## Screening crystals that contain molybdenum by minimum direct gap

Which of 10 crystals that contain molybdenum has a minimum direct gap of 1.52 eV, within 0.02 eV? The minimum direct gap is calculated for one candidate at a time, with r2SCAN+rVV10 in VASP 6.6.1. The structures were relaxed beforehand with PBE+D3(BJ), a different method. Known beforehand is the mean atomic mass of each candidate:

```
candidate         mean atomic mass (u)
Mo2SeS3 (P2/m)                      61
MoTeSe (P3m1)                      101
WMoS4 (Pmmn)                        68
WMoSe4 (Pmmn)                       99
TaMo2SbO11 (R3m)                    45
W3MoSe8 (Imm2)                     107
W2Mo2SeS7 (Cm)                      72
MoSeS (C2/m)                        69
Mo2TeSe3 (Imm2)                     93
WMoO4 (Cm)                          57
```

Among crystals that contain molybdenum, a higher mean atomic mass mostly goes with a smaller minimum direct gap. Earlier results show this. We use it to pick the next candidate. The search begins with Mo2SeS3. It gives 1.42 eV. Below target, so the search turns to a lower mean atomic mass. WMoO4 has 57 u and gives 1.53 eV. The result matches 1.52 eV within the tolerance. The search among the crystals stops here.